The question here is the share of Mn replaced by Zn at which the mean nearest-neighbour distance of Mn2GaCoN (P4/mmm) comes to 2.036 Å, within 0.006 Å. It is answered by calculations with PET-OMat-S in UPET 0.3.1. Calculations can be done at 0, 25, 50 and 100 % and at no other setting.

A first calculation at 50 % yields 2.105 Å.

Too high as it stands, the result leaves the direction open, so a second run is made at 0 %, giving 2.036 Å.

With 2.036 Å at 0 %, the target of 2.036 Å is met after two runs.